Searching crystals of space group P-6m2 for a given minimum direct gap

Take 11 crystals of space group P-6m2. We're looking for a minimum direct gap of 0.527 eV, to within 0.080 eV. We compute one candidate at a time, with r2SCAN in GPAW. The table below shows the mean nearest-neighbour distance for each candidate. We have these from earlier calculations.

```
candidate  mean nearest-neighbour distance (Å)
Ca4As2Se                                  2.80
BeIn2P2S                                  2.34
Sc2BeP2Se                                 2.33
MgSc2C2                                   2.19
Mg2ZnO3                                   2.01
MgZnSe2                                   2.51
MgZnO2                                    2.00
SrAgCO3F                                  1.80
BaAs                                      3.00
Lu2BeP2S                                  2.36
Cd2SeS                                    2.78
```

In crystals of space group P-6m2, earlier results link the two the other way round. A larger mean nearest-neighbour distance mostly means a smaller minimum direct gap. We let that steer the choice.

1. We start with Cd2SeS. Its minimum direct gap comes out at 0.728 eV.
2. Above target. Next is Ca4As2Se, whose mean nearest-neighbour distance is larger, at 2.80 Å. We get 0.569 eV.

This crystal fits. The search ends here.